Question: at which strain along [1-100] under uniaxial stress does BN (P6_3/mmc) reach a minimum direct gap of 3.470 eV, to within 0.008 eV? The answer comes from rev-vdW-DF2 calculations run in Quantum ESPRESSO 7.5. Keep in mind that results exist only at -1.5, 0, +1.5 and +3 %.

A first calculation at −1.5 % comes out at 3.569 eV. An extreme setting was tried first. The value there is too high. Only one direction is left open. Setting +1.5 % is run next. It yields 3.470 eV. That is within the tolerance, so the search stops here.